We look for the pressure that brings the lattice parameter c of ZnCO3 (R-3c) to 14.423 Å (tolerance 0.060 Å), calculating with PBE in CP2K. The calculations can be run at 0, 5, 10, 15 and 20 GPa and at no other settings.

At 0 GPa, the calculation gives 15.315 Å. So far the result is too high. It is known that pressure usually shortens the lattice parameters, so 5 GPa is the next setting to try. It gives 14.957 Å. The direction was right, the step too short. At 15 GPa, further on, the result is 14.391 Å. This is within the tolerance, so the search ends. The runs suggest, by interpolation, that exactly 14.423 Å lies at about 14.43 GPa.

Below is the full list of runs described above, in chronological order.

```
pressure (GPa)   c (Å)
0               15.315
5               14.957
15              14.391
```